We want to find the thickness of a film with (010) faces at which the ionisation energy of Zn2BeSeS2 (Imm2) reaches 5.844 eV, within 0.005 eV. We answer this with calculations using PBE in GPAW. The structures used here come from an earlier relaxation with r2SCAN. Only the following settings are possible for the runs: 5.6, 11.1, 16.7 and 22.2 Å.

At 5.6 Å, the first run gives 5.719 eV. The search started at one end of the range, and the result was too low. That leaves only the settings on one side. I chose 11.1 Å for the next run. The result was 5.828 eV. The last step helped, but it was too small. The next run is at 16.7 Å, further on. It gives 5.830 eV. We moved in the right direction but did not reach the target. So we continue to 22.2 Å. The result is 5.842 eV. This result is within the tolerance. The search took four runs in total.

All the runs described above are listed here in order.

```
thickness (Å),ionisation energy (eV)
5.6,5.719
11.1,5.828
16.7,5.830
22.2,5.842
```